Which of 15 crystals of space group P-1 has a volume per atom of 26.1 Å³, within 0.9 Å³? The volume per atom is calculated with PBE in VASP, one candidate at a time.

For guidance, the known mean atomic mass of each candidate appears in the following table.

| candidate | mean atomic mass (u) |
|---|---|
| TaPbO4 | 75.4 |
| In2S | 87.2 |
| YAuC2N2 | 56.3 |
| HfTi2S4 | 57.5 |
| Sr2AlO | 54.6 |
| LiBe | 8.0 |
| Sn | 118.7 |
| PtICl | 119.1 |
| In | 114.8 |
| Si3N2 | 22.5 |
| GeSnTe3 | 114.8 |
| Zr4TiC5 | 47.3 |
| KRh | 71.0 |
| SrCaF4 | 33.9 |
| Li2H | 5.0 |

Among crystals of space group P-1, earlier results show that a higher mean atomic mass mostly goes with a larger volume per atom, and the choice follows this.

With HfTi2S4 as the starting point, the result is 18.2 Å³.

With the value too low, TaPbO4 is tried next for its higher mean atomic mass of 75.4 u. Result: 13.7 Å³.

The result for TaPbO4 moved away from the target, against the rule of thumb, so mean atomic mass is not all that counts. The search goes on. Since the result falls short of the target, PtICl follows, with a higher mean atomic mass of 119.1 u, and yields 42.5 Å³.

From the last two results, a straight line points to a mean atomic mass near 94.2 u. Running In2S, at 87.2 u, gives 26.6 Å³.

With a result matching 26.1 Å³, this crystal is the one looked for. It took four runs.